One candidate at a time, PBE calculations in VASP give the maximum atomic spin moment of 13 crystals that contain yttrium, until one reaches 3.79 μB within 0.10 μB. A relaxation with PBEsol preceded these calculations and fixed the structures.

The table lists the density of states near the Fermi level of every candidate, taken from earlier calculations.

```
candidate,structure,DOS within 0.2 eV of the Fermi level (states/eV per atom)
Y2CrCoO6,P-6m2,0.62
YRu3Pb2,P6/mmm,1.02
YRu3Sn2,P6/mmm,0.98
Y2MnCoO6,P-6m2,0.42
YCrGe2,Cmcm,0.63
Y2AlCoO6,P-6m2,0.38
Y2CoNiO6,P-6m2,0.72
Y2Ti2S3O3,P-4m2,0.50
YIn2Ru3,P6/mmm,1.02
KYCrO3,Imm2,0.41
YCrAsS,P4/nmm,0.25
YVO3,Imma,0.53
BaY2MnO5,Immm,0.22
```

Previous work on crystals that contain yttrium shows that their densities of states near the Fermi level and maximum atomic spin moments mostly move in opposite directions, which guides the selection.

We begin with YRu3Sn2. Its maximum atomic spin moment comes out as 0.27 μB. The last value is too low. A lower density of states near the Fermi level points to BaY2MnO5, at 0.22 states/eV per atom, which gives 3.81 μB. BaY2MnO5 reaches 3.81 μB, which meets the target of 3.79 μB. This took two runs in total.